# Picking one of the crystals of space group Cm by its effective electron mass

The task is to pick out, from 14 crystals of space group Cm, a crystal whose effective electron mass is 1.59 mₑ within 0.05 mₑ. Each candidate is calculated in turn with LDA, using SIESTA. Before these calculations, the structures had been relaxed with PBE.

For reference, these are the band gaps of the candidates, known from earlier calculations:

| candidate | band gap (eV) |
|---|---|
| Sc2AlIn3N6 | 1.10 |
| YAlIn2N4 | 0.69 |
| MgZnCd2Te4 | 0.87 |
| Mg2Cd3Te4S | 0.99 |
| MgZn4CdO6 | 0.81 |
| HfPbO3 | 1.53 |
| Ga5InP6 | 1.04 |
| ScGa2InO6 | 1.75 |
| Y2GaBN4 | 0.47 |
| HfCdO3 | 1.95 |
| Mg2Cd3HgTe6 | 0.70 |
| W2TeO9 | 1.04 |
| ScAlIn2N4 | 1.22 |
| Sc3AlO6 | 3.53 |

The choice was guided by earlier results for crystals of space group Cm, where those with a larger band gap mostly had a larger effective electron mass. First came Ga5InP6. Its effective electron mass came out at 0.09 mₑ. The result lies below the target. The next candidate was HfCdO3, with a larger band gap of 1.95 eV, and it gave 0.33 mₑ. The value is too low, so the next choice was Sc3AlO6, whose band gap is larger at 3.53 eV. It came out at 1.57 mₑ. Since that is close enough to 1.59 mₑ, this crystal is the one the search was meant to find, and the search ends after three runs.